**Which of the crystals that contain oxygen has the formation energy we want?**

I look among 11 crystals that contain oxygen for one with a formation energy of -1.1082 eV/atom, within 0.0600 eV/atom. Each candidate is calculated separately with PBEsol in GPAW 26.7.0.

Here is the mean nearest-neighbour distance of each candidate, as known from previous calculations.

| candidate | mean nearest-neighbour distance (Å) |
|---|---|
| Lu2O3 (P-3m1) | 2.2130 |
| KLaTiBiO6 (F-43m) | 2.1492 |
| ZrTiZn2O6 (R3) | 1.9170 |
| BaRu2PbO6 (I-42m) | 2.1159 |
| KAlRu2O6 (Imm2) | 1.9160 |
| La2TiFeO6 (P4/mmm) | 2.0634 |
| ZrCuWO6 (P4_2nm) | 1.9492 |
| SiGePb2O8 (Pmmm) | 1.9388 |
| ScTaPb2O6 (P4/mmm) | 2.1374 |
| HfSnO3 (cubic perovskite) | 2.2265 |
| MoTe3O12 (P4/mmm) | 1.8812 |

Earlier results for crystals that contain oxygen show that those with a larger mean nearest-neighbour distance mostly have a lower formation energy. I use this to choose the next candidate.

My first calculation is for KLaTiBiO6, which gives -2.2678 eV/atom. I need a higher value, so I go to a crystal with a smaller mean nearest-neighbour distance. For ZrCuWO6, with 1.9492 Å, I get -2.1816 eV/atom. Since the value is too low, I move to MoTe3O12, whose mean nearest-neighbour distance is smaller at 1.8812 Å. The result is -1.0763 eV/atom. This is the crystal I was looking for, so the search ends after three runs.